## A worked example: biaxial strain in the (001) plane and the minimum optical phonon frequency of Si3Ge (C2)

Here we search for one setting. What biaxial strain in the (001) plane brings the minimum optical phonon frequency of Si3Ge (C2) to 75.1 cm⁻¹? We accept any result within 0.5 cm⁻¹. The runs use GPAW with PBEsol. We can only run the calculation at a fixed set of settings. These are -4.5, -3, -1.5 and 0 %.

The first run is at 0 %. It gives 85.3 cm⁻¹. We started at the extreme setting. The value was too high. So we can only move in one direction, and -3 % comes next. It gives 79.9 cm⁻¹.

A linear estimate from the last two runs puts the target near -5.7 %. We take the closest setting we have, -4.5 %. The result is 75.3 cm⁻¹. This is within the tolerance, and the search ends. In total we made three runs.

For reference, the next table repeats each run from the text above, in the sequence in which the runs were carried out.

| strain (%) | min. optical phonon at Γ (cm⁻¹) |
|---|---|
| 0 | 85.3 |
| -3 | 79.9 |
| -4.5 | 75.3 |